Task: find the biaxial strain in the (0001) plane at which the minimum direct gap of ZrS2 (CdI2 type) reaches 2.227 eV, within 0.007 eV. Calculations use G0W0@PBEsol in VASP. The crystal structures were relaxed with PBE+D3(BJ) beforehand. The available settings are limited to -1.5, -1, -0.5 and 0 %, and no runs are possible in between.

Starting at −1 %, the result is 2.261 eV. Too high. With one point the trend is unknown, so −0.5 % is tried next, giving 2.330 eV. Moving the other way, to −1.5 %, gives 2.228 eV. This agrees with the target within tolerance, which ends the search.